Which of 12 crystals of four elements has an effective hole mass of 1.733 mₑ, within 0.060 mₑ? The effective hole mass is calculated with LDA in GPAW, one candidate at a time. Before these calculations, each structure was relaxed with PBE.

Below is the minimum direct gap for each candidate, as found in earlier calculations.

| candidate | structure | minimum direct gap (eV) |
|---|---|---|
| AlGa2As2P | P3m1 | 0.63 |
| Sc2Al3InN6 | Amm2 | 0.82 |
| MgHfTa2O8 | P2 | 3.62 |
| MgPbTeSe | P3m1 | 1.76 |
| YGaIn2N4 | Cm | 0.54 |
| YAl2InN4 | Pmm2 | 0.46 |
| BaCaHf2O6 | P4mm | 3.66 |
| TaPb2BiO6 | Amm2 | 1.94 |
| BaZn4Pb7S12 | Pm | 1.43 |
| Al3InAs2P2 | Pm | 1.07 |
| GaAuGeSe4 | I-4 | 0.42 |
| Al2GaIn2P5 | Cm | 1.30 |

In earlier results for crystals of four elements, minimum direct gap and effective hole mass mostly rise together. A candidate with a larger minimum direct gap is therefore expected to have a larger effective hole mass.

Starting with Al2GaIn2P5 gives 0.226 mₑ. The result falls short of the target, so a crystal with a larger minimum direct gap follows. BaCaHf2O6, with 3.66 eV, gives 1.717 mₑ. A match. Search finished after two runs.